To pin down the biaxial strain in the (0001) plane at which AlGa2N3 (P3m1) had a density of 5.044 g/cm³, within 0.010 g/cm³, a series of PBEsol runs was made in Quantum ESPRESSO 7.5. Only a fixed set of settings was available for the simulations: 0, +1, +2 and +3 %.

The first run, at 0 %, gave 5.200 g/cm³.

With the current value too high, the search drew on a basic fact: stretching a crystal usually lowers its density. Following it, the next run was made at +1 % and gave 5.119 g/cm³.

A linear estimate from the last two runs put the target near +1.9 %, so the run was made at +2 %, the closest setting available. It gave 5.040 g/cm³.

The value was within the tolerance of the target, which ended the search after three runs.